Using PBEsol in GPAW, the strain along [100] under uniaxial stress is varied until the uniaxial stress of Ti2CoCu (P4/mmm) lies within 0.3 GPa of -1.3 GPa. The available settings were limited to -2, -1, +1 and +2 %.

Starting at +1 %, the calculation gives 1.3 GPa. So far the result is too high, and because more stretching needs more tensile stress, the search moves to -2 %. There the calculation gives -2.6 GPa.

The last two runs, joined by a straight line, point to about -1.0 %. The run is made at -1 %, the nearest available setting, with a result of -1.2 GPa. That result lies close enough to -1.3 GPa, so no further run is needed.